The question is which of 8 films that contain aluminium has a band gap of 1.22 eV, within 0.08 eV. The band gap is calculated with PBE in VASP 6.6.1, one candidate at a time. Previous calculations provide the mean nearest-neighbour distance for all candidates, as follows:

```
candidate           crystal structure                     film  mean nearest-neighbour distance (Å)
AlBN2(11-20)                     P3m1                    7.2 Å                                1.597
Al2GaIn2Sb5(11-20)                R3m                    4.5 Å                                2.704
Al3Sb2(111)                         –  12 Å, Sb at the surface                                2.858
Al4CuPt(110)                     Cmme                    6.7 Å                                2.513
Al2InAs2P(100)                   Imm2                    8.2 Å                                2.447
Al5AsP4(11-20)                    R3m                    7.9 Å                                2.358
AlCuTe2(110)                    I-42d                    4.3 Å                                2.559
AlSb(100)                       I-4m2                   13.7 Å                                2.803
```

For films that contain aluminium, earlier results show a smaller band gap mostly in those with a larger mean nearest-neighbour distance. The search follows this.

1. First candidate: AlCuTe2(110), giving 1.88 eV.
2. That is too high, so the next candidate has a larger mean nearest-neighbour distance: Al3Sb2(111), at 2.858 Å. It gives 0.00 eV.
3. A straight line through the last two results puts the target at a mean nearest-neighbour distance of about 2.664 Å. Of those left, Al2GaIn2Sb5(11-20) comes nearest (2.704 Å), and it gives 1.17 eV.

This is the crystal I was looking for, so the search ends here.